### Finding the share of Hg replaced by Zn that gives HgSe (zinc blende) a target Poisson's ratio

This page tracks a search for the share of Hg replaced by Zn that brings the Poisson's ratio of HgSe (zinc blende) to 0.3369 within 0.0010, with each run done in LAMMPS at the Stillinger-Weber level. The calculations can only be carried out at 0, 25, 50, 75 and 100 %, so the answer has to come from among these settings.

A first run at 100 % comes out at 0.3117.

Since the extreme setting we began with gave a value that was too low, the search could only proceed in one direction. Running 75 % next gave 0.3238.

A straight line through the last two runs reaches the target at about 48 %. The nearest available setting is 50 %, and it gives 0.3313.

A linear estimate based on the last two runs suggests about 31 %, so the next run is at 25 %, which comes out at 0.3314.

The change was in the right direction but not large enough, so the next run at 0 % goes further and gives 0.3375.

This lies within the tolerance of the target, so the search ends here, after five runs.